This search targets a mean nearest-neighbour distance of 2.513 Å (within 0.002 Å) for NiCu9Pt2 (P4/mmm) by varying the shear strain between [001] and [100]. All runs use PBEsol in VASP 6.6.1. I could only run calculations at 0, +1.2, +2.4 and +3.6 %, so the answer is restricted to these settings.

I begin at +1.2 %, where I find 2.525 Å. The value so far exceeds the target. To find the right direction, I make a second run at +3.6 % and find 2.497 Å.

A straight line through the last two runs reaches the target at about +2.2 %. The nearest available setting is +2.4 %, which gives 2.512 Å. This is close enough to 2.513 Å to meet the tolerance, and I stopped there.